### AgO (P4_2/mmc): matching a target lattice parameter c by adjusting the share of O replaced by N

Using VASP with PBEsol, we search for the share of O replaced by N at which AgO (P4_2/mmc) has a lattice parameter c of 5.463 Å, to within 0.001 Å. Runs can be done at 0, 6.25, 12.5 and 25 %, but not at any setting in between or beyond.

The search begins at 25 %, with a result of 5.460 Å. The value from the first run, taken at one end of the settings, is too low. Settings on one side are all that is left to try. Next comes 6.25 %, giving 5.473 Å. With the target somewhere between the results at 6.25 % and 25 %, the next choice is 12.5 %. That gives 5.464 Å. This lies within the tolerance, and we stop here after three runs.